For BaCu2O2 (I4_1/amd), the biaxial strain in the (001) plane is varied until the minimum direct gap comes to 1.56 eV within 0.01 eV. Method: r2SCAN, program: VASP. Runs are possible only at the following settings: 0, +1, +2 and +3 %.

At 0 %, 1.65 eV is obtained. Since the first run, at the outermost setting, came out too high, the search is confined to the settings on one side of it. The next run, at +2 %, gave 1.47 eV. The last two runs, joined by a straight line, put the target near +1.0 %. At +1 %, the nearest available setting, 1.56 eV is obtained. The value is within the tolerance, and the search was stopped here, after three runs.

All runs described above are listed below in the order in which they were carried out.

| strain (%) | minimum direct gap (eV) |
|---|---|
| 0 | 1.65 |
| 2 | 1.47 |
| 1 | 1.56 |